## Finding the biaxial strain in the (100) plane at which HfCoNiSi2 (I-4m2) reaches the wanted density

We want to know at which biaxial strain in the (100) plane the density of HfCoNiSi2 (I-4m2) comes to 8.59 g/cm³, give or take 0.01 g/cm³. The calculations were done with PET-OMat-S in UPET 0.3.1. I should say that runs are possible at -1.5, -0.75, 0, +0.75 and +1.5 % and at nothing in between.

Starting at -1.5 %, the result was 8.83 g/cm³. Up to now the value is too high. It is known that stretching a crystal usually lowers its density. Following that, the search moves on to 0 %, where the result is 8.71 g/cm³. Drawing a straight line through the last two results puts the target at roughly +1.50 %. The closest setting I could use was +1.5 %, and it gave 8.59 g/cm³. With 8.59 g/cm³ at +1.5 %, the target is met. In all, this took three runs.

For reference, this is the full list of runs, in the same order as they were carried out.

```
strain (%)  density (g/cm³)
-1.5                   8.83
0                      8.71
1.5                    8.59
```